Looking through crystals of space group I-4m2 for a set band gap

Here are 11 crystals of space group I-4m2. We want one whose band gap comes to 0.35 eV, within 0.07 eV. Candidates are calculated one after another with PBEsol+D3(BJ) in SIESTA 5.4.2. The following table shows the volume per atom of each candidate. These values come from earlier calculations.

| candidate | volume per atom (Å³) |
|---|---|
| Ga5As2P3 | 20.94 |
| Mg5SeS4 | 23.06 |
| Al3Ga2P5 | 20.17 |
| Al5As2P3 | 21.17 |
| Zn4CdSe3S2 | 22.04 |
| In5As2P3 | 26.21 |
| Hg5SeS4 | 25.53 |
| Zn5SeS4 | 19.68 |
| Al3Ga2Sb5 | 28.53 |
| Cd4HgSe5 | 28.09 |
| Zn5Te2S3 | 22.41 |

Past calculations on crystals of space group I-4m2 point to a trend. A larger volume per atom mostly comes with a smaller band gap. This guides the choice of candidates.

The first calculation is for Zn4CdSe3S2. It yields 1.42 eV. That is too high, so the next candidate should have a larger volume per atom. The choice is In5As2P3, whose volume per atom is 26.21 Å³. It gives 0.34 eV. It lies within the tolerance, so this is the crystal that was sought. The search took two runs.